This entry searches 11 crystals of space group Pmn2_1 for a longitudinal speed of sound of 6.4 km/s, within 0.1 km/s. Each candidate is calculated in turn with PET-OMat-S in UPET.

The table below gives the known mean atomic mass of every candidate.

| candidate | mean atomic mass (u) |
|---|---|
| ZrCoSi2 | 52 |
| Fe4Co2SiGe | 55 |
| W3MoN4 | 88 |
| TiNiGe2 | 63 |
| Fe3NiP2 | 48 |
| InPd2Sb | 112 |
| ZrIrSi2 | 85 |
| TiCoGe2 | 63 |
| IrGeP | 99 |
| Pd2SiGe | 78 |
| RuAsN | 63 |

Earlier data on crystals of space group Pmn2_1 link the mean atomic mass to the longitudinal speed of sound. A higher mean atomic mass there mostly means a lower longitudinal speed of sound. This directs the search. The search starts with Pd2SiGe. The result is 4.9 km/s. The value falls short. Moving to a lower mean atomic mass, the next candidate is Fe3NiP2 (48 u). It gives 6.7 km/s. A linear estimate from the last two results gives a mean atomic mass of about 53 u. The closest remaining candidate is ZrCoSi2, at 52 u. The result is 6.4 km/s. The crystal meets the target. No further candidates are needed.